This search determined the strain along [11-20] under uniaxial stress at which the maximum zone-centre phonon frequency without LO shift of ScAlN2 (R-3m) equalled 698.0 cm⁻¹ within 0.5 cm⁻¹, using r2SCAN in the unnamed plane-wave code. The runs were restricted to the following settings: 0, +1, +2 and +3 %.

A first calculation at 0 % yielded 702.3 cm⁻¹.
The value from the first run was too high, and that run had already used a setting at the limit of the range. This left settings on one side only. The run with +2 % gave 694.9 cm⁻¹.
From the last two runs, a linear estimate placed the target at roughly +1.2 %. The nearest setting available was +1 %, which gave 698.1 cm⁻¹.
This met the tolerance, and the search stopped after three runs.